The task: find the strain along [001] under uniaxial stress that gives ZnSe (zinc blende) a mean nearest-neighbour distance of 2.4418 Å, within 0.0006 Å. We calculate with r2SCAN+D3(BJ)-ATM in the unnamed code. Our data set gives results at -3, -1.5, 0, +1.5 and +3 % only.

We begin with 0 %. This gives 2.4434 Å. Here stretching a crystal usually moves its atoms apart. Our result is too high, so −1.5 % is the sensible next step. It yields 2.4406 Å. We find no suitable setting. The target of 2.4418 Å falls between the results for the neighbouring settings −1.5 % and 0 %. Both lie outside the tolerance. Of the two, −1.5 % comes closest with 2.4406 Å. Interpolating in a straight line, we estimate the target at about −0.9 %.